## Finding the biaxial strain in the (0001) plane that gives RbAu3Se2 (P-3m1) a wanted minimum direct gap

The task: find the biaxial strain in the (0001) plane at which RbAu3Se2 (P-3m1) has a minimum direct gap of 1.68 eV, to within 0.02 eV. Each run is a PBEsol calculation in VASP. Keep in mind that runs can be done at 0, +1.2, +2.4 and +3.6 % and nowhere in between.

Start with 0 %: the result is 1.56 eV.

The first result, taken at an end of the range, was too low. That leaves settings on one side only, so we go on with +1.2 %, which yields 1.68 eV. This meets the target within the tolerance, and the search ends.